Searching crystals that contain silicon for a target band gap

The task is to find which of 10 crystals that contain silicon has a band gap of 5.35 eV, within 0.20 eV. The band gap is computed with PBEsol in VASP, one candidate at a time. Keep in mind that the geometries come from an earlier relaxation with PBE.

For each candidate the mean atomic mass is known in advance. The values are as follows.

| candidate | mean atomic mass (u) |
|---|---|
| SiO2 (P6_222) | 20.03 |
| CoMoSi (half-Heusler) | 60.99 |
| HfSiGeN4 (Cm) | 47.89 |
| LiCuSi2 (Cmcm) | 31.66 |
| Zn2SiGeN4 (Pc) | 35.94 |
| HfSi2SnO8 (I-4m2) | 40.11 |
| Co4SiGe3 (R3) | 60.21 |
| Zr2TiSi3O12 (P2) | 28.14 |
| TiSiO4 (P2) | 23.32 |
| NbSiC2 (R3m) | 36.25 |

Among crystals that contain silicon, a higher mean atomic mass has mostly gone with a smaller band gap in earlier results, and this guides which candidate to try next.

The first candidate is CoMoSi, and its band gap comes out at 0.00 eV. The result falls short, so we pick TiSiO4, with a lower mean atomic mass of 23.32 u. Its result is 3.84 eV. Since the value is too low, the next choice is SiO2, whose mean atomic mass of 20.03 u is lower. It yields 5.46 eV. This is close enough to the target, and the search among the candidates ends here after three runs.